# Screening of crystals that contain gallium for a given minimum direct gap

Which of 15 crystals that contain gallium has a minimum direct gap of 2.02 eV, within 0.09 eV? Candidates are run in turn with LDA in GPAW. Table of volumes per atom for all candidates, taken from earlier calculations:

```
candidate  structure  volume per atom (Å³)
GaInSeS        P-6m2                 24.15
GaBiSeO6        P312                 11.80
Ga3SbAsP        Imm2                 23.19
Y3ScGa2N6       C2/m                 11.85
GaInO3           R-3                 10.95
Al2GaP3         P3m1                 20.09
AlGaCu2S4      I-42m                 17.79
AlGa3Sb4       P-4m2                 27.80
ScGaAsP          R3m                 23.58
GaBAsN         P-6m2                 15.61
ZnGa2Te4         I-4                 28.44
GaB2P3         I-4m2                 13.93
GaInS2           R3m                 22.59
YGaN2          I-42d                 12.81
AlGa3O6           Cm                 10.30
```

The choice of candidates follows a trend seen earlier for crystals that contain gallium. Where the volume per atom is larger, the minimum direct gap is mostly smaller. Run 1: GaB2P3, 0.30 eV. The result is too low. AlGa3O6, with a smaller volume per atom (10.30 Å³), follows and gives 2.78 eV. A straight line through the two latest points meets the target near a volume per atom of 11.41 Å³, so GaBiSeO6 (11.80 Å³) is chosen. Result: 1.56 eV. Linear estimate from the last two points: volume per atom about 11.23 Å³. The closest remaining candidate is GaInO3, at 10.95 Å³, which yields 2.07 eV. That matches the target of 2.02 eV, so this crystal is the one sought. The search is complete after four runs.